Dependence of the in-plane stress of LaGa2Rh3 (P6/mmm) on biaxial strain in the (0001) plane

The target is an in-plane stress of 3.82 GPa for LaGa2Rh3 (P6/mmm), within 0.50 GPa. The corresponding biaxial strain in the (0001) plane is located by a sequence of MACE-MPA-0 calculations in MACE 0.3.16. Only the settings -2, -1, +1 and +2 % are accessible to the calculations.

Starting at -1 %, the calculation returns -2.36 GPa. The current value is too low. It is known that more stretching needs more tensile stress. The search therefore moves to +1 %, which yields 2.11 GPa. Linear estimation from the last two results places the target near +1.8 %. The closest setting available is +2 %, where the value is 3.98 GPa. Since this is within the tolerance, the search terminates here, having required three runs.

For reference, the runs described above are tabulated below in the sequence in which they were carried out.

```
strain (%),in-plane stress (GPa)
-1,-2.36
1,2.11
2,3.98
```